Using VASP 6.6.1 with PBEsol, the minimum optical phonon frequency is calculated for one candidate at a time, to find which of 8 crystals of space group P2_13 has a value of 163.65 cm⁻¹, within 1.00 cm⁻¹.

From previous calculations, the bulk modulus is known for all of the candidates. These values are collected in the table.

```
candidate  bulk modulus (GPa)
SnSO                   108.34
IrAsSe                 174.86
AlPd                   166.96
GaRh                   195.89
TcSi                   247.79
IrSbSe                 150.62
NiAsS                  129.83
AlCo                   178.56
```

Previous results for crystals of space group P2_13 indicate that the minimum optical phonon frequency is mostly higher where the bulk modulus is higher. This relation guided the search.

The first candidate is IrSbSe, and its minimum optical phonon frequency comes out as 99.18 cm⁻¹. Since the result is below the target, a crystal with a higher bulk modulus is chosen next. This is TcSi, whose bulk modulus is 247.79 GPa, and it gives 163.93 cm⁻¹. This is within the tolerance of the target, so this crystal is the one that was looked for.